Search among crystals of three elements for a given maximum zone-centre phonon frequency without LO shift

The target was a maximum zone-centre phonon frequency without LO shift of 678.0 cm⁻¹, within 20.0 cm⁻¹, among 9 crystals of three elements. Each candidate was calculated separately with PET-MAD-S 1.6 in UPET.

Earlier calculations had already given the volume per atom of every candidate. These values were as follows.

| candidate | volume per atom (Å³) |
|---|---|
| HfSiO4 (Cmmm) | 10.10 |
| SnBiF (P-6m2) | 21.78 |
| ZrVSi2 (Immm) | 15.69 |
| ZnHg2N2 (I4/mmm) | 15.22 |
| TaNbN2 (Pc) | 10.84 |
| Zr5Al2C3 (R-3m) | 16.57 |
| Cd4HgTe5 (R3m) | 35.27 |
| ZnCdTe2 (R3m) | 31.75 |
| ZrTiO4 (P-4m2) | 10.62 |

The choice of candidates followed earlier results for crystals of three elements, in which a larger volume per atom mostly came with a lower maximum zone-centre phonon frequency without LO shift.

The first candidate, ZnHg2N2, gave a maximum zone-centre phonon frequency without LO shift of 639.0 cm⁻¹. A result that low called for a smaller volume per atom. The next candidate, TaNbN2, with a volume per atom of 10.84 Å³, gave 591.5 cm⁻¹. Against the rule of thumb, the result for TaNbN2 lay further from the target than before. The volume per atom thus did not account for everything, and the search proceeded. A result that low called for a smaller volume per atom. The next candidate, HfSiO4, with a volume per atom of 10.10 Å³, gave 877.4 cm⁻¹. The value lay above the target. ZrTiO4, with a larger volume per atom of 10.62 Å³, was calculated next and gave 682.3 cm⁻¹. The result matched the target of 678.0 cm⁻¹ within the tolerance, so this crystal was the one sought.